The task is to find, among 11 crystals with the antifluorite structure that contain selenium, one with a lattice parameter a of 5.986 Å, to within 0.070 Å. Each candidate needs its own PBE calculation in VASP 6.6.1. For each candidate you already know the mean atomic mass, as listed here.

| candidate | mean atomic mass (u) |
|---|---|
| As2Se | 76.27 |
| In2Se | 102.87 |
| Tl2Se | 162.58 |
| Sb2Se | 107.50 |
| Hg2Se | 160.05 |
| H2Se | 27.00 |
| W2Se | 148.88 |
| Ga2Se | 72.81 |
| Be2Se | 32.33 |
| Li2Se | 30.95 |
| Na2Se | 41.65 |

For crystals with the antifluorite structure that contain selenium, previous calculations show that mean atomic mass and lattice parameter a mostly rise together. A higher mean atomic mass thus points to a larger lattice parameter a, and we choose accordingly.

H2Se comes first, with a lattice parameter a of 4.896 Å. The result lies below the target. You move to a higher mean atomic mass and pick In2Se (102.87 u), which yields 7.383 Å. A linear estimate from the last two results points to a mean atomic mass near 60.25 u. The closest remaining candidate is Ga2Se (72.81 u), which yields 6.877 Å. To bring the value down, you take Li2Se, with a lower mean atomic mass (30.95 u), and obtain 5.998 Å. The value is close enough to 5.986 Å, so this crystal is the answer.